For Mo (bcc), the share of Mo replaced by Ta was sought at which the longitudinal speed of sound equalled 5.08 km/s to within 0.10 km/s. The runs used PBEsol in VASP. The set of settings at which runs could be made was restricted to 0, 25, 50, 75 and 100 %.

At 75 %, the first run gave 4.52 km/s. Being too low, the first result alone did not indicate which way to move. A second run at 100 % gave 4.21 km/s.

From the last two runs, a linear estimate placed the target near 30 %. The nearest available setting, 25 %, gave 5.84 km/s. Following a straight line through the last two points, the target was expected at about 60 %. The next run, at 50 %, gave 5.10 km/s. The tolerance was met at this point, and the search ended.